NaLiBrCl (R3m): setting the density by way of the biaxial strain in the (0001) plane

The question here is at which biaxial strain in the (0001) plane the density of NaLiBrCl (R3m) reaches 2.798 g/cm³, within 0.010 g/cm³, and we answer it with PBE calculations in the unnamed plane-wave code. Now, runs can be done at -3, -1.5, 0, +1.5 and +3 %, but not at any other setting.

Beginning at +1.5 %, the result is 2.679 g/cm³.
The value so far is too low, and since stretching a crystal usually lowers its density, the next setting to try is 0 %, which gives 2.734 g/cm³.
Following a straight line through the last two results lands us near -1.7 %. Running at the closest setting, -1.5 %, we get 2.792 g/cm³.
This lands close enough to 2.798 g/cm³, so we are done after three runs.